Target volume per atom for Zr3Hf2O10 (I4/mmm), varying the biaxial strain in the (001) plane

This search looks for the biaxial strain in the (001) plane that brings the volume per atom of Zr3Hf2O10 (I4/mmm) to 11.13 Å³, within 0.03 Å³, using PBEsol in VASP 6.6.1. Possible settings: 0, +1.2, +2.4 and +3.6 % only.

Starting at +1.2 %: 10.93 Å³. Next run: +3.6 %, chosen because the value is too low and stretching a crystal usually gives it more volume. It gives 11.37 Å³. A straight line through the last two runs reaches the target at about +2.3 %. The nearest available setting is +2.4 %, which gives 11.15 Å³. Target reached within the tolerance after three runs, so no further runs are needed.